For 12 crystals of space group Cm, a volume per atom of 28.628 Å³ is sought, within 0.800 Å³. One candidate at a time is calculated, using PET-OMat-S in UPET.

The table below gives the known mean atomic mass of every candidate.

```
candidate     mean atomic mass (u)
ZnCd3Te2Se2                    102
Nb3Co6PtW3                     106
Ga5InP6                         54
Sc2AlIn2BN6                     37
Zn2CdSe2S                       72
In8Sb3As5                      104
Al8Si3C3                        24
Mg3CdO4                         31
GeSnSb2TeSe4                    98
Ti2FeSeS3                       47
SiGeSn2                         85
GaIn7Sb7P                      110
```

Earlier results for crystals of space group Cm show that those with a higher mean atomic mass mostly have a larger volume per atom. This is used to guide the choice.

A first calculation is made for GaIn7Sb7P. It gives 34.239 Å³. The result is too high. A lower mean atomic mass is therefore sought. SiGeSn2 is chosen (85 u), and it gives 28.866 Å³. With SiGeSn2, the target is reached: 28.866 Å³. The search is complete after two runs.